**On the choice of biaxial strain in the (0001) plane that gives ZrNb3C4 (R-3m) a desired in-plane stress**

Calculations with PET-OMAD-S in UPET are used to determine the biaxial strain in the (0001) plane at which ZrNb3C4 (R-3m) attains an in-plane stress of -7.0 GPa, to within 1.0 GPa. At our disposal are runs at the settings -3, -1.5, +1.5 and +3 % and at no others, and it is within this set that the answer has to be found.

The first run, at -3 %, gives -14.2 GPa.

It is known that more stretching needs more tensile stress. With the current value too low, this fixes the side on which the search must continue, and the run with +1.5 % returned 6.3 GPa.

On a linear estimate based on the last two runs the target lies at roughly -1.4 %. Of the settings available, -1.5 % comes closest, and there the result is -6.6 GPa.

This meets the target -7.0 GPa within the tolerance, which concludes the search after three runs.